Calculations with PBEsol in Quantum ESPRESSO 7.5 search 11 crystals that contain carbon for a density of 4.177 g/cm³, within 0.200 g/cm³. One candidate is calculated at a time. Each candidate's mean atomic mass is known beforehand, as listed below.

| candidate | mean atomic mass (u) |
|---|---|
| TiCrSiC (R3m) | 35.0 |
| V2InC (P6_3/mmc) | 57.2 |
| AlMo3C2 (P6_3/mmc) | 56.5 |
| Ti4NbRuC3N3 (Pm) | 38.6 |
| V2PC (P6_3/mmc) | 36.2 |
| TiWCN (P2/m) | 64.4 |
| Ti3Nb3Al2C4 (P-3m1) | 43.7 |
| Ti5W3C4 (R3m) | 69.9 |
| Nb3VCN3 (P3m1) | 48.0 |
| Ta2NbW3C6 (Cm) | 89.9 |
| ZrSi6Ge2C5 (R3m) | 33.2 |

In crystals that contain carbon, the mean atomic mass and the density mostly rise together, as earlier results show. Those with a higher mean atomic mass thus tend to have a higher density. This guided the search.

The search begins with V2PC, which gives 5.583 g/cm³. The result is too high. The next crystal, ZrSi6Ge2C5, has a lower mean atomic mass of 33.2 u. It yields 4.076 g/cm³. This is the crystal that was looked for. No further crystals were checked.